Calculations with PBE in VASP determine the density of 9 crystals that contain oxygen, one at a time, until one comes to 3.0 g/cm³, within 0.1 g/cm³. The table lists the known mean atomic mass of every candidate.

| candidate | structure | mean atomic mass (u) |
|---|---|---|
| SrTi2O4 | F-43m | 35 |
| SrAlO | P6_3mc | 44 |
| InBi3O | P4/nmm | 152 |
| Be3GeO | Pm-3m | 23 |
| SiO | Pnma | 22 |
| NaTaO | P-6m2 | 73 |
| SnO | CsCl type | 67 |
| Ga2CdO3 | P-4m2 | 50 |
| Cs3LuO3 | Pm-3m | 89 |

Among crystals that contain oxygen, a higher mean atomic mass has mostly gone with a higher density in earlier results. The search uses this to pick the next candidate.

First, Cs3LuO3 is calculated: 5.9 g/cm³. Since the value is above the target, SrTi2O4 is chosen for its lower mean atomic mass of 35 u. Its result is 3.6 g/cm³. This is too high, so a crystal with a lower mean atomic mass is next: Be3GeO, at 23 u. It gives 4.0 g/cm³. With Be3GeO, the result moves the wrong way despite the rule of thumb, so the mean atomic mass does not explain everything. The search proceeds. With the value too high, the next candidate is SiO, with a lower mean atomic mass (22 u). It yields 3.1 g/cm³. This crystal meets the target of 3.0 g/cm³, so the search stops here.